# Protocol: the share of Pb replaced by Sn needed for a target lattice parameter a of PbS (rock salt)

Using VASP 6.6.1 with r2SCAN, I determine at which share of Pb replaced by Sn the lattice parameter a of PbS (rock salt) is 5.798 Å, to within 0.009 Å. My calculations are restricted to the settings 0, 25, 50, 75 and 100 %, so I cannot evaluate any value in between.

The first run, at 50 %, gives 5.899 Å.

With the value above the target and only one run done, I probe at 0 %. The result is 5.979 Å.

That was the wrong direction. Next I take 75 %, on the other side, with a result of 5.853 Å.

Moving in the same direction, I run next at 100 % and obtain 5.804 Å.

That meets the target of 5.798 Å within the tolerance, and the search ends after four runs.

All runs described so far are summarized below in the order in which I carried them out.

| share replaced (%) | a (Å) |
|---|---|
| 50 | 5.899 |
| 0 | 5.979 |
| 75 | 5.853 |
| 100 | 5.804 |